# Search over share of Sn replaced by Si for a prescribed mean nearest-neighbour distance of MgSnN2 (P3m1)

At which share of Sn replaced by Si does the mean nearest-neighbour distance of MgSnN2 (P3m1) come to 1.924 Å within 0.010 Å? This was determined from a series of PBE calculations performed with VASP. Runs are available at 0, 33.3, 66.7 and 100 % and at no other settings.

Starting at 0 %, we obtain 2.066 Å. Since the first run was made at an extreme setting and the value obtained was too high, the remaining settings all lie on one side. Of these, 33.3 % is the next, and it gives 1.918 Å. This lies within the tolerance, and the search ends here.